## Dependence of the density of RuSi (CsCl type) on the pressure

Calculations with PBEsol, performed in ABINIT, are used to find the pressure at which RuSi (CsCl type) has a density of 8.728 g/cm³, allowing a deviation of 0.020 g/cm³. Calculations are available only at the settings 0, 3, 6 and 12 GPa.

The first run, at 0 GPa, gives 8.692 g/cm³.

The value so far is too low. Since pressure raises the density, the next run used 6 GPa, which gave 8.876 g/cm³.

The runs at 0 GPa and 6 GPa enclose the target, so 3 GPa, which lies between them, is tried next and gives 8.786 g/cm³.

No setting satisfies the tolerance in this case. The results for 0 GPa and 3 GPa, which are neighbours among the available settings, bracket the target of 8.728 g/cm³ without either coming close enough. The best of them is 0 GPa, with 8.692 g/cm³. On a straight line between the two results, the target corresponds to about 1.1 GPa.